**Biaxial strain in the (001) plane as a control of the density in Pd (fcc)**

We determine the biaxial strain in the (001) plane at which the density of Pd (fcc) reaches 12.147 g/cm³, within 0.005 g/cm³, using PBEsol calculations in the unnamed plane-wave code. Calculations are available only at 0, +0.75, +1.5 and +2.25 %.

The first run, at +1.5 %, gives 12.077 g/cm³. The value so far is too low. Since stretching a crystal usually lowers its density, the next run used 0 %, which gave 12.148 g/cm³. The target of 12.147 g/cm³ is thus met within the tolerance, and the search stops here.